For CaLi2SiO4 (I-42m), we want a band gap of 5.471 eV (within 0.030 eV) and ask which pressure gives it. Calculations with PBEsol in VASP 6.6.1 were used to find out. Only the settings 0, 2.5, 5, 7.5 and 10 GPa were possible for the runs.

We started at 0 GPa and got 5.330 eV. The value from the first run, at the extreme setting, was too low. With only one direction left to go, we moved on to 5 GPa. This run gave 5.635 eV.

A straight line through the last two runs reaches the target at about 2.3 GPa. The nearest setting we can use is 2.5 GPa, and it gives 5.488 eV. This meets the target of 5.471 eV within the tolerance, which ends the search.